**Reaching a target electron affinity in SiC (wurtzite) by adjusting the thickness of a hydrogen-capped film with (10-10) faces**

At what thickness of a hydrogen-capped film with (10-10) faces does the electron affinity of SiC (wurtzite) come to 2.503 eV, within 0.040 eV? Calculations with LDA in GPAW 26.7.0 answer this. The atomic positions and cell shapes were relaxed in advance, using PBE. The available settings are limited to 5.4, 10.7, 16.1 and 21.4 Å.

We start at 10.7 Å and get 2.204 eV. That is too low, and a single run doesn't tell us which way to go, so a second run is made at 16.1 Å. It gives 2.413 eV. The step was in the right direction, so we keep going and run at 21.4 Å. The result is 2.503 eV. This lies within the tolerance around the target of 2.503 eV, and the search stops after three runs.